Goal: find the biaxial strain in the (100) plane at which the volume per atom of Co2PdPtO4 (C2/m) reaches 9.877 Å³, within 0.040 Å³. Calculated with PBEsol in VASP 6.6.1. Settings are limited to -3, -1.5, 0, +1.5 and +3 %. Other values cannot be run.

Started at 0 %. Result: 10.075 Å³. The result is too high. From physics, stretching a crystal usually gives it more volume. So the search goes to −3 %. It gives 9.642 Å³. By a straight line through the last two points, the target lies at about −1.4 %. The run at −1.5 %, the closest setting available, gives 9.857 Å³. Close enough to 9.877 Å³. Search done after three runs.